We want a crystal with a transverse speed of sound of 3.32 km/s, within 0.06 km/s, from a list of 14 crystals of four elements. Method: MACE-MPA-0, program: MACE, one candidate per run. From earlier calculations we already know the volume per atom for every candidate. Here they are:

| candidate | volume per atom (Å³) |
|---|---|
| CaTiTeO2 (P3m1) | 16.6 |
| HfNb2CN2 (I4mm) | 11.4 |
| Mg2AlCuS4 (I-42m) | 20.9 |
| Sr2ZrTaO6 (P4/mmm) | 14.1 |
| Rb4ZnAsP (R3m) | 40.5 |
| TaNb2AlCo8 (Cm) | 12.4 |
| CrW3Mo2N6 (C2/m) | 9.8 |
| Al4In2Sb3As3 (Cm) | 28.2 |
| HfSiSn2O8 (P-1) | 10.4 |
| Ba2HfNbO6 (Fm-3m) | 14.7 |
| Hf8BN3O4 (R-3m) | 12.0 |
| Sc5MnAl2C2 (I4/mmm) | 17.0 |
| Ba4Hf5PbO15 (P4/mmm) | 14.8 |
| Mg4HfGeO8 (P3m1) | 11.9 |

The choice is guided by earlier results for crystals of four elements, where a larger volume per atom mostly came with a lower transverse speed of sound.

Run 1 is HfSiSn2O8, and the transverse speed of sound comes out as 3.81 km/s. The last result is above the target, so the search moves to a larger volume per atom. Ba4Hf5PbO15, with 14.8 Å³, gives 3.33 km/s. That matches 3.32 km/s within the tolerance, so this is our crystal.